# Reaching a wanted mean nearest-neighbour distance in Hf2V2Si3Ge (Pm) by adjusting the biaxial strain in the (001) plane

The question for Hf2V2Si3Ge (Pm) is this: at which biaxial strain in the (001) plane does its mean nearest-neighbour distance come to 2.507 Å, within 0.001 Å? Calculations with r2SCAN in VASP will tell us. The calculations, however, can be carried out only at 0, +0.8, +1.6 and +2.4 %, so any answer has to come from among these settings.

The search opens with a run at 0 %, which gives 2.498 Å. So far the result is too low. Physics tells us that stretching a crystal usually moves its atoms apart, and following that hint we move to +1.6 %, where the value comes out at 2.516 Å.

A straight line through the last two runs reaches the target at about +0.80 %. The nearest available setting is +0.8 %, which gives 2.507 Å. That falls within the tolerance, so no further runs are needed, and the search is complete after three runs.

For reference, the runs discussed above are gathered in the following table in the order in which they were made.

<table>
<tr><th>strain (%)</th><th>mean nearest-neighbour distance (Å)</th></tr>
<tr><td>0</td><td>2.498</td></tr>
<tr><td>1.6</td><td>2.516</td></tr>
<tr><td>0.8</td><td>2.507</td></tr>
</table>